This record follows a search for the biaxial strain in the (110) plane that brings the phonon-limited hole mobility at 300 K normal to the strained plane of ZnS (zinc blende) to 121 cm²/(V s), within 5 cm²/(V s). All runs used r2SCAN in VASP 6.6.1. For the mobility, the bands were fitted to HSE06 in VASP, and the electron–phonon couplings come from a GGA in Quantum ESPRESSO. Results can be looked up for the settings -2, -1, 0, +1 and +2 %, but not for any intermediate setting.

A first calculation at 0 % yields 44 cm²/(V s). The result is below the target. A single run does not tell us the direction, so a second one follows at +1 %, giving 103 cm²/(V s). The last step went the right way but not far enough, so the next run is at +2 %, further on. It gives 122 cm²/(V s). The result lies within the tolerance, and no further runs are needed.